## Searching crystals that contain germanium for the desired shear modulus

The aim here is to find which of 14 crystals that contain germanium has a shear modulus of 61 GPa within 4 GPa, calculating the shear modulus with MACE-MPA-0+D3(BJ) in MACE 0.3.16 for one candidate at a time. The following table gathers the volume per atom of the candidates, taken from earlier calculations.

| candidate | structure | volume per atom (Å³) |
|---|---|---|
| Sr6GeSnO2 | Pmma | 25.67 |
| GeO2 | rutile | 9.56 |
| Ge2CO6 | C2 | 11.43 |
| HfGeO4 | P2_12_12 | 10.73 |
| Li2GeS3 | Cmc2_1 | 19.72 |
| GeO2 | P3_121 | 13.77 |
| Mg4ZrGeO8 | I-4 | 13.18 |
| ZrSi2GeO8 | P2/m | 9.49 |
| ZrTiNi2Ge2 | P-4m2 | 15.56 |
| Ti2SiGeN4O2 | P1 | 14.69 |
| SiGeSn2O8 | Cmm2 | 10.44 |
| ZrHfGe2O8 | I-4 | 10.55 |
| Zn4SiGeSn2O12 | R3 | 10.31 |
| Ge2AsP | Cm | 21.88 |

The choice of candidates was guided by a trend seen earlier for crystals that contain germanium: where the volume per atom is larger, the shear modulus is mostly lower.

The search begins with Mg4ZrGeO8, which gives a shear modulus of 29 GPa.

The value is too low, which points to a crystal with a smaller volume per atom, and ZrSi2GeO8, whose volume per atom is 9.49 Å³, yields 145 GPa.

From a straight line through the last two results, the target should lie at a volume per atom of about 12.16 Å³. Among the remaining crystals, Ge2CO6, at 11.43 Å³, is closest and gives 41 GPa.

A straight line through the last two results puts the target at a volume per atom of about 11.06 Å³. Of the candidates left, HfGeO4 comes nearest, at 10.73 Å³, and it gives 79 GPa.

After four runs, the search closes without finding the crystal. The rule that guided it, applied to the values obtained, calls for a volume per atom from 10.73 Å³ to 11.43 Å³, but no remaining candidate has a volume per atom in that range. The closest value came from HfGeO4, which gave 79 GPa.